# Determination of the biaxial strain in the (001) plane at which In2BP3 (I-4m2) attains a specified volume per atom

For In2BP3 (I-4m2), the biaxial strain in the (001) plane is to be found at which the volume per atom equals 20.16 Å³ within 0.05 Å³. Runs are made with rev-vdW-DF2 in CP2K 2026.2. Only the settings -3.6, -2.4, -1.2 and 0 % can be used for runs.

The initial run is carried out at 0 % and gives 20.79 Å³. Because stretching a crystal usually gives it more volume, a value that is too high indicates on which side the search should continue. Accordingly, −1.2 % is tried next, and 20.49 Å³ is obtained. A straight line through the last two runs reaches the target at about −2.5 %. The nearest available setting, −2.4 %, gives 20.18 Å³. The target of 20.16 Å³ is thus reached within the tolerance, and the search ends here.